## Screening crystals of space group Cm that contain phosphorus by band gap

Among 9 crystals of space group Cm that contain phosphorus, we look for one with a band gap of 0.740 eV ± 0.050 eV. Candidates are calculated one by one with rSCAN in VASP 6.6.1. All structures were taken from an earlier relaxation with r2SCAN.

The table lists the known mean atomic mass of every candidate.

| candidate | mean atomic mass (u) |
|---|---|
| Al8In2Sb5P5 | 60 |
| Al8In2SbAs4P5 | 51 |
| Al3InBP5 | 36 |
| MoAsP | 67 |
| Al2In2BP5 | 45 |
| In4BP5 | 62 |
| Al5GaP4N2 | 30 |
| Al8In2As5P5 | 49 |
| WMoAs2P2 | 82 |

The choice follows a trend from earlier results for crystals of space group Cm that contain phosphorus: where the mean atomic mass is higher, the band gap is mostly smaller. The search starts with Al8In2As5P5, which yields 1.460 eV. Since the value exceeds the target, we pick MoAsP, with a higher mean atomic mass of 67 u. Its result is 0.000 eV. A straight line through the two latest results reaches the target at a mean atomic mass near 58 u. Al8In2Sb5P5 has the closest mean atomic mass of the remaining crystals, 60 u, and yields 0.737 eV. That matches the target of 0.740 eV, and the search among the crystals stops here.